This search looks for the biaxial strain in the (0001) plane that gives Sb (R-3m) a volume per atom of 29.5 Å³, within 0.1 Å³. Each run is a calculation with PBEsol in VASP 6.6.1. Runs were possible at a fixed set of values, namely -1, 0, +1 and +2 %.

We start at 0 %. The result is 29.8 Å³. The result is too high. Basic physics says that stretching a crystal usually gives it more volume. This makes -1 % the sensible next setting. It returns 29.5 Å³. That counts as a match for 29.5 Å³. The search stops after two runs.